This part of the data set looks for a crystal among 14 point defects in crystals that contain nitrogen whose defect formation energy is 1.80 eV, to within 0.20 eV. Candidates are calculated one after the other with r2SCAN in the unnamed plane-wave code.

For each candidate, the outward shift of the neighbours is already available from earlier calculations and is collected in the table that follows.

```
candidate   crystal structure                                                                              defect  mean outward shift of neighbours (Å)
HfMoCN                   P3m1                                                        Hf vacancy, cell of 35 atoms                                  0.08
ZrHfTi4N6                C2/m                           N vacancy (next to 1 Hf, 3 Ti and 2 Zr), cell of 23 atoms                                  0.04
AlGaIn5N7                 R3m                                           N vacancy (site 4 of 7), cell of 41 atoms                                 -0.05
Y2GaInN4                 R-3m                                                        In vacancy, cell of 31 atoms                                  0.12
NaScNCl                   R3m                                                 Sc-on-Na antisite, cell of 52 atoms                                 -0.13
Al2In2P3N                P3m1                                    N-on-P antisite (next to 4 Al), cell of 32 atoms                                 -0.32
ScAl2GaN4                  Pm                           N vacancy (next to 1 Al, 2 Ga and 1 Sc), cell of 31 atoms                                 -0.07
GaAlN2                    R3m                                                 Ga-on-Al antisite, cell of 28 atoms                                  0.05
Ta2Nb3N5                P-6m2                                          Nb vacancy (site 1 of 2), cell of 39 atoms                                  0.07
AlGa3In2N6               P3m1                                          In vacancy (site 1 of 2), cell of 35 atoms                                  0.04
ZrTiNbN3                 Imm2                                                 Zr-on-Nb antisite, cell of 30 atoms                                  0.00
AlGa3In4N8                 Cm                                          Ga vacancy (site 3 of 3), cell of 31 atoms                                  0.30
HC2N3                  Cmc2_1                                                         H vacancy, cell of 47 atoms                                  0.07
Sc2InN3                 P-3m1  N vacancy (next to 6 Sc), +3% biaxial strain in the (0001) plane, cell of 23 atoms                                  0.07
```

In earlier results for point defects in crystals that contain nitrogen, a higher defect formation energy mostly appears together with a larger outward shift of the neighbours, and the search used this relation to decide which candidates to calculate. The first candidate is the N-on-P antisite in Al2In2P3N, which gives 0.27 eV. The value falls short, so the Sc-on-Na antisite in NaScNCl is calculated next, as its outward shift of the neighbours of -0.13 Å is larger. This gives 0.55 eV. Being below the target, this calls for a larger outward shift of the neighbours. The next candidate is therefore the N vacancy in AlGaIn5N7, whose outward shift of the neighbours of -0.05 Å leads to 1.96 eV. That result matches the target of 1.80 eV, so this crystal is the one that was sought.